## Finding a crystal with a target ionisation energy among films with (11-20) faces

We searched 11 films with (11-20) faces for one with an ionisation energy of 5.68 eV, to within 0.08 eV. Candidates were calculated one after the other with revTPSS in VASP 6.6.1. The geometries entering these calculations come from a prior relaxation with r2SCAN.

Below, the candidates are listed together with their band gap from earlier calculations.

```
candidate           crystal structure    film  band gap (eV)
InSb(11-20)                  wurtzite   9.2 Å          1.103
MgScGaO4(11-20)                   R3m   6.6 Å          3.367
Sn3Te2Se(11-20)                 P-3m1   4.4 Å          1.082
AlInSbP(11-20)                    R3m   6.4 Å          0.448
AlGa2In2Sb5(11-20)                R3m   4.5 Å          1.204
NaTaN2(11-20)                    R-3m   9.3 Å          1.620
B3SbAs2(11-20)                   P3m1   3.5 Å          1.124
AlP(11-20)                   wurtzite  15.4 Å          1.928
CdSe(11-20)                  wurtzite   6.4 Å          1.958
Al4SbAsP2(11-20)                  R3m   8.1 Å          0.983
LiBC(11-20)                  P6_3/mmc   4.1 Å          0.353
```

For films with (11-20) faces, earlier results indicate that the ionisation energy is mostly higher where the band gap is larger. The choice of candidates follows this trend. We started with CdSe(11-20), which gives 5.88 eV. This is too high, so the next candidate should have a smaller band gap. We chose NaTaN2(11-20), with a band gap of 1.620 eV, which gives 3.77 eV. A straight line through the last two results puts the target at a band gap of about 1.926 eV. Of the candidates left, AlP(11-20) comes nearest (1.928 eV), and it gives 5.71 eV. This crystal therefore meets the requirement, and no further candidates need to be calculated.